At which share of Nb replaced by V does the formation energy of TaNbN2 (P321) reach −1.37 eV/atom, within 0.01 eV/atom? Calculations with PBEsol in Quantum ESPRESSO answer this. The possible settings are 0, 33.3, 66.7 and 100 %. Values between them were not calculated.

The search starts at 66.7 %. This gives −1.29 eV/atom. This exceeds the target. A second run is needed to find the direction. At 33.3 %, the value is −1.34 eV/atom. By a linear estimate, the target lies at about 13 %. The run is made at 0 %, the nearest possible setting. It yields −1.37 eV/atom. The value is within the tolerance of the target, so the search stopped.